The aim is to determine the pressure for which Sc2SeO2 (I4/mmm) attains a lattice parameter c of 11.21 Å, within a tolerance of 0.02 Å. The calculations are carried out in the chgnet package with CHGNet 0.3.0. Calculations are available only at the following settings: 0, 3, 6 and 9 GPa.

At 9 GPa, the initial calculation yields 10.82 Å.
So far the result is too low. It is known that pressure usually shortens the lattice parameters. The search therefore moves to 3 GPa, which yields 11.05 Å.
Linear estimation from the two latest results suggests a setting of about -1.2 GPa. The nearest one available, 0 GPa, returns 11.22 Å.
The result is within the tolerance, so no further run is needed. In total, three runs were made.

Each of the preceding runs appears below, listed in the order of calculation.

```
pressure (GPa)	c (Å)
9	10.82
3	11.05
0	11.22
```